At what share of In replaced by Zn would the lattice parameter a of In2SbAs (P3m1) reach 4.500 Å, within 0.006 Å? Calculations with SevenNet-0 in SevenNet were used to find out. Only a fixed set of settings was available for the simulations: 0, 5.56, 12.5 and 25 %.

A first calculation at 0 % yielded 4.526 Å.
Since the first run, at one end of the settings, had landed too high, the remaining candidates all lay on one side of it. The calculation at 12.5 % followed and returned 4.463 Å.
A linear estimate from the last two runs put the target near 5.2 %, so the run was made at 5.56 %, the closest setting available. It gave 4.497 Å.
With that, the target of 4.500 Å was met, and the search stopped.